Runs with PBEsol in FLEUR are used to find the shear strain between [100] and [001] at which AlInAsP (Pmm2) reaches a band gap of 0.993 eV. A deviation of up to 0.004 eV is accepted. The settings available for runs are 0, +1.5, +3 and +4.5 %, and no others.

The search begins with a run at 0 %, which gives 1.023 eV. The first run at an extreme setting gave a value that was too high. This leaves settings on one side only. We therefore try +3 %. The result is 0.992 eV. This is close enough to the target of 0.993 eV. The search is complete.